The mean nearest-neighbour distance of AlP (zinc blende) should come to 2.3505 Å, within 0.0020 Å. The biaxial strain in the (110) plane that achieves this is sought with PBE in SIESTA. At -3, -2, -1 and 0 % a run is possible, and at no other setting.

Starting at -2 % yields 2.3634 Å. Because stretching a crystal usually moves its atoms apart, a value that is too high calls for a move toward -3 %. There the result is 2.3494 Å. This lies within the tolerance. Done in two runs.